### Finding the biaxial strain in the (0001) plane that gives LiAlS2 (P3m1) a chosen maximum zone-centre phonon frequency without LO shift

The target is a maximum zone-centre phonon frequency without LO shift of 580 cm⁻¹ for LiAlS2 (P3m1), with a tolerance of 2 cm⁻¹. We vary the biaxial strain in the (0001) plane and calculate each setting with PBEsol in Quantum ESPRESSO. For this question the available settings are -3, -1.5, 0, +1.5 and +3 %. Intermediate values cannot be run.

We start at 0 % and obtain 562 cm⁻¹. Too low so far. We need a second point to see the trend, and a run at +3 % gives 544 cm⁻¹. The last two points, joined by a straight line, suggest about -3.0 %. We take the nearest available setting, -3 %, which gives 581 cm⁻¹. This is within the tolerance, so the search ends here.